Calculations with PET-OMAD-S in UPET, one candidate at a time, are to find which of 11 crystals that contain tellurium has a maximum zone-centre phonon frequency without LO shift of 368.8 cm⁻¹ within 10.0 cm⁻¹. The table below lists the mean nearest-neighbour distance of every candidate, taken from earlier calculations.

| candidate | mean nearest-neighbour distance (Å) |
|---|---|
| Sb4Te3Se3 (C2) | 2.739 |
| AlCuTe2 (P3m1) | 2.555 |
| Zn3Be2Te3Se2 (R3m) | 2.404 |
| Sn3Te2S (P-3m1) | 3.014 |
| Pb4Te2SeS (Cm) | 2.961 |
| ScRh6Te2C2 (Pm) | 2.171 |
| Cu2HgPbTe4 (I-42m) | 2.633 |
| InCuTeS (R3m) | 2.415 |
| MgZnHgTe3 (Imm2) | 2.721 |
| Zn2HgTe2Se (I-4m2) | 2.589 |
| K2TeCl6 (Fm-3m) | 2.771 |

The choice is guided by earlier results for crystals that contain tellurium, in which the maximum zone-centre phonon frequency without LO shift is mostly lower where the mean nearest-neighbour distance is larger. The calculation for ScRh6Te2C2, taken first, yields 741.6 cm⁻¹. Since the result is too high, MgZnHgTe3 is taken next, with its larger mean nearest-neighbour distance of 2.721 Å. It gives 267.6 cm⁻¹. The last two results, joined by a straight line, point to a mean nearest-neighbour distance of about 2.604 Å. Of the remaining crystals, Zn2HgTe2Se, with 2.589 Å, is closest and gives 191.4 cm⁻¹. Contrary to the rule of thumb, Zn2HgTe2Se lies further from the target, which shows that the mean nearest-neighbour distance does not decide alone. The search continues. Since the result is too low, Zn3Be2Te3Se2 is taken next, with its smaller mean nearest-neighbour distance of 2.404 Å. It gives 532.8 cm⁻¹. A straight line through the last two results puts the target at a mean nearest-neighbour distance of about 2.493 Å. Of the crystals left, AlCuTe2 comes nearest, at 2.555 Å, and gives 362.5 cm⁻¹. The crystal sought is thus found, its value meeting the target of 368.8 cm⁻¹ within the tolerance.